The task is to find the strain along [100] under uniaxial stress at which the uniaxial stress of Y2Si2O7 (P2_1/m) reaches 2.3 GPa, within 0.2 GPa. We answer this with PET-OMat-S calculations in UPET. The available settings are -2, -1, +1 and +2 %. Nothing in between can be computed.

At −2 %, our first calculation gives −2.2 GPa. We know that more stretching needs more tensile stress. With the current value too low, that points towards +1 %, and the run there gives 1.1 GPa. A linear estimate from the last two runs points to about +2.1 %. We take +2 %, the closest available setting, and get 2.3 GPa. This value is close enough to the target, and we stop after three runs.